## Candidates among sheets that contain tin for a required work function

Among 9 sheets that contain tin, a crystal with a work function of 5.89 eV (tolerance 0.03 eV) is sought. Candidates are calculated one after the other with PBE using GPAW.

Earlier calculations have given the mean nearest-neighbour distance for every candidate. These values are collected below.

```
candidate,mean nearest-neighbour distance (Å)
VSnSe4,2.56
HfSnTe4,2.91
Nb2MoSnS8,2.46
NbSn3S8,2.54
MoSnSe4,2.59
ZrHfSn2Se8,2.70
GeSn2Te6,2.87
TaSn2Se5S,2.59
Ta2NbSnTe4Se4,2.70
```

In earlier results for sheets that contain tin, the mean nearest-neighbour distance and the work function mostly change in opposite directions: a larger mean nearest-neighbour distance is accompanied by a smaller work function. The choice of candidates follows this trend.

Starting with GeSn2Te6, the result is 5.10 eV.

As the value lies below the target, VSnSe4 is selected, having a smaller mean nearest-neighbour distance of 2.56 Å. It gives 5.51 eV.

Since the result is too low, a smaller mean nearest-neighbour distance is required. The candidate Nb2MoSnS8 (2.46 Å) gives 5.92 eV.

The search is ended here, since this crystal is the one sought. It was found after three runs.